The search looked for a bulk modulus of 169.15 GPa, within 6.00 GPa, among 13 crystals that contain zirconium. Each candidate was calculated in turn in the unnamed code at the PBEsol level. The following table lists the mean nearest-neighbour distance of every candidate, as obtained in earlier calculations.

```
candidate	mean nearest-neighbour distance (Å)
ZrTiSi3Ge (C2)	2.61
Ba2ZrTaO6 (Fm-3m)	2.21
ZrNb3Al2C2 (P3m1)	2.36
ZrTiPb2O6 (R3m)	2.05
Zr2RuN (P6_3/mmc)	2.39
ZrTiWSi6 (P2)	2.55
ZrHf5 (P-6m2)	3.10
ZrHf2CN2 (P3m1)	2.25
Zr3Mo2 (R-3m)	2.74
ZrCuN2 (P3m1)	2.00
ZrO2 (fluorite)	2.19
ZrTaSi2 (R-3m)	2.59
ZrVGe2 (P4/mmm)	2.60
```

The search was guided by a trend seen earlier for crystals that contain zirconium: where the mean nearest-neighbour distance was larger, the bulk modulus was mostly lower.

ZrHf2CN2 was calculated first. Its bulk modulus was 262.65 GPa. The result was too high, so a crystal with a larger mean nearest-neighbour distance was taken next: Zr3Mo2, whose mean nearest-neighbour distance is 2.74 Å. It gave 137.69 GPa. Taking a linear estimate through the two latest results, the target corresponded to a mean nearest-neighbour distance of about 2.62 Å. ZrTiSi3Ge came nearest with 2.61 Å and gave 138.89 GPa. A candidate with a smaller mean nearest-neighbour distance was needed because the result was too low. Zr2RuN, with 2.39 Å, gave 204.95 GPa. From the last two results, a straight line gave a mean nearest-neighbour distance of about 2.51 Å for the target. ZrTiWSi6, at 2.55 Å, was the nearest remaining crystal and gave 172.15 GPa. The crystal therefore met the requirement, and the search stopped here.